# Search over share of Cu replaced by Li for a chosen volume per atom in VCu3S4 (P-43m)

Search over the share of Cu replaced by Li for VCu3S4 (P-43m), target volume per atom 23.12 Å³, tolerance 0.40 Å³. Method PBEsol, program GPAW. Available settings for the runs: 0, 33.3, 66.7 and 100 %. No other values can be run.

First run at 0 %: 18.98 Å³. The starting setting was the end of the available range, and its value was too low. The search can move in one direction only. Next: 33.3 %, giving 21.01 Å³.

Straight-line estimate: 68 %. Next run at the nearest available setting, 66.7 %. Result 23.34 Å³. That meets the target 23.12 Å³ within tolerance. Search stopped after three runs.